Which of 11 films with (100) faces has an ionisation energy of 7.3 eV, within 0.2 eV? We calculate the ionisation energy for one candidate at a time, using r2SCAN in the unnamed plane-wave code.

For each candidate, the mean nearest-neighbour distance is already known from earlier calculations. The table shows these values.

\begin{tabular}{lrrr}
\hline
candidate & crystal structure & film & mean nearest-neighbour distance (Å) \\
\hline
Li2GeO3(100) & Cmc2\_1 & 4.8 Å & 1.783 \\
CsCSN(100) & Pnma & 8.2 Å & 1.793 \\
Li3SbO4(100) & I4/mmm & 6.2 Å & 1.976 \\
Sc2GaN3(100) & Cmc2\_1 & 5.4 Å & 2.003 \\
HfGeO4(100) & Cmmm & 6.6 Å & 1.877 \\
Mg2InCuS4(100) & I-42m & 5.6 Å & 2.387 \\
ZrO2(100) & P4\_2/nmc & 3.6 Å & 1.988 \\
TiWO5(100) & Pmn2\_1 & 3.8 Å & 1.771 \\
Cu2SiS3(100) & Cmc2\_1 & 10.8 Å & 2.158 \\
Ba2CdAs2(100) & Cmc2\_1 & 4.6 Å & 2.828 \\
KAgSb2S4(100) & C2 & 10.2 Å & 2.531 \\
\hline
\end{tabular}

For films with (100) faces, earlier results show that the mean nearest-neighbour distance and the ionisation energy mostly move in opposite ways. So a larger mean nearest-neighbour distance points to a lower ionisation energy. I chose candidates with this in mind.

First we calculate KAgSb2S4(100). It gives 5.1 eV. Since the result is too low, we look for a smaller mean nearest-neighbour distance. Sc2GaN3(100) has 2.003 Å. Its result is 3.3 eV. With Sc2GaN3(100), we got further from the target. This does not fit the rule of thumb. The mean nearest-neighbour distance is only part of the story. The search continues. Since the result is too low, we look for a smaller mean nearest-neighbour distance. TiWO5(100) has 1.771 Å. Its result is 7.2 eV. This result is within the tolerance, so the search is over. This is the crystal we wanted.